Searching crystals of space group I-42d for a given formation energy

This entry searches 13 crystals of space group I-42d for a formation energy of -1.57 eV/atom within 0.05 eV/atom, calculating one candidate at a time by PET-MAD-S 1.6+D3(BJ) in UPET.

The volume per atom of each candidate is known from earlier calculations and is listed below.

<table>
<tr><th>candidate</th><th>volume per atom (Å³)</th></tr>
<tr><td>InAlN2</td><td>12.611</td></tr>
<tr><td>AlCuSe2</td><td>21.250</td></tr>
<tr><td>ScAlN2</td><td>12.197</td></tr>
<tr><td>SnS2</td><td>26.851</td></tr>
<tr><td>SrSiAs2</td><td>24.863</td></tr>
<tr><td>CdSnAs2</td><td>27.904</td></tr>
<tr><td>CdSiAs2</td><td>23.565</td></tr>
<tr><td>CuInS2</td><td>20.859</td></tr>
<tr><td>CdGeAs2</td><td>24.857</td></tr>
<tr><td>InAgSe2</td><td>27.482</td></tr>
<tr><td>GaAgTe2</td><td>30.194</td></tr>
<tr><td>LiAlS2</td><td>19.462</td></tr>
<tr><td>MgSiAs2</td><td>23.057</td></tr>
</table>

I choose candidates with the help of earlier results for crystals of space group I-42d: in these, the volume per atom and the formation energy mostly rise together, so a larger volume per atom points to a higher formation energy.

Beginning with SrSiAs2, I get -0.78 eV/atom. Too high. I therefore pick LiAlS2, whose volume per atom is smaller at 19.462 Å³, and obtain -1.55 eV/atom. The search is complete after two runs, since this is the crystal sought.